Search among crystals of space group P-43m that contain arsenic for a wanted lattice parameter a

We searched 10 crystals of space group P-43m that contain arsenic for one with a lattice parameter a of 6.05 Å, within 0.05 Å, calculating the lattice parameter a of each candidate in turn with PBE in VASP. The mean atomic mass of each candidate was already known and is listed below.

| candidate | mean atomic mass (u) |
|---|---|
| SiAs4 | 66 |
| B4As3N | 35 |
| Ga4As3P | 67 |
| In3BAs4 | 82 |
| SiAs5 | 67 |
| GaAl3As4 | 56 |
| B3As4 | 47 |
| Ga4AsP3 | 56 |
| In4SbAs3 | 101 |
| AlIn3As4 | 84 |

We used a trend seen in earlier results for crystals of space group P-43m that contain arsenic: a higher mean atomic mass mostly went with a larger lattice parameter a.

First, Ga4AsP3 was calculated, giving a lattice parameter a of 5.56 Å.

The value fell short of the target, so the search turned to a crystal with a higher mean atomic mass, Ga4As3P at 67 u. The result was 5.69 Å.

A linear estimate from the last two results placed the target near a mean atomic mass of 97 u. The closest remaining candidate was In4SbAs3 (101 u), which gave 6.30 Å.

The last two results, joined by a straight line, suggested a mean atomic mass of about 87 u. The next run was therefore for AlIn3As4, at 84 u, and gave 6.06 Å.

This was the crystal we had been looking for, and the search ended there.